Goal: find one of 13 crystals of space group Pmm2 with a maximum zone-centre phonon frequency without LO shift of 396.2 cm⁻¹, within 10.0 cm⁻¹. Candidates are calculated one by one with PET-OMAD-S in UPET 0.3.1. For all candidates, the mean atomic mass is known in advance:

| candidate | mean atomic mass (u) |
|---|---|
| GaInSbP | 84 |
| SnPbTeS | 121 |
| Al8SbAs6P | 51 |
| In8SbAs6P | 95 |
| Ga8SbAs6P | 73 |
| Ti3NbSi8 | 38 |
| Al4SbAsP2 | 46 |
| Ag3AuBi3Sb | 159 |
| GaIn3Sb3P | 101 |
| TiMoSnC | 69 |
| VW3Si4 | 89 |
| Pt2Ir2WMo3 | 156 |
| ScTaGa2 | 91 |

For crystals of space group Pmm2, earlier results link the two properties. Those with a higher mean atomic mass mostly have a lower maximum zone-centre phonon frequency without LO shift. The next candidate is chosen on this basis.

First candidate: Pt2Ir2WMo3. Result: 241.2 cm⁻¹. This is too low. So a crystal with a lower mean atomic mass is next: GaIn3Sb3P, with 101 u. It gives 278.9 cm⁻¹. This falls short. The next candidate, Ga8SbAs6P, has a lower mean atomic mass of 73 u. Its result is 335.3 cm⁻¹. A straight line through the last two results puts the target at a mean atomic mass of about 43 u. Among those left, Al4SbAsP2 comes nearest (46 u). It gives 398.2 cm⁻¹. This crystal is the match. The search took four runs.